The search covers 12 crystals of space group R3m, looking for a volume per atom of 26.7 Å³ within 0.6 Å³, and each candidate is calculated individually with r2SCAN in GPAW. Below are the candidates together with their mean atomic mass, which is known already.

```
candidate  mean atomic mass (u)
YVNi2Sn2                   82.4
MgSnO2                     43.8
AlGaPN                     35.4
CdPbTeS                   119.8
ZnAlSbTe                   85.4
ZnAlSbS                    61.5
BiSb6As                   126.8
AlGa4As5                   68.0
SrZrPI                     84.2
MgFe4NiO8                  31.0
ZnAlSbSe                   73.3
CaZnO2                     34.4
```

Earlier results for crystals of space group R3m show that those with a higher mean atomic mass mostly have a larger volume per atom, which helps guide the choice of the next candidate.

First up is ZnAlSbS, with a result of 24.6 Å³.

The value falls short, so the next choice is ZnAlSbSe, whose mean atomic mass of 73.3 u is higher. Its result is 26.1 Å³.

This crystal fits the requirement, so no further candidates need to be checked.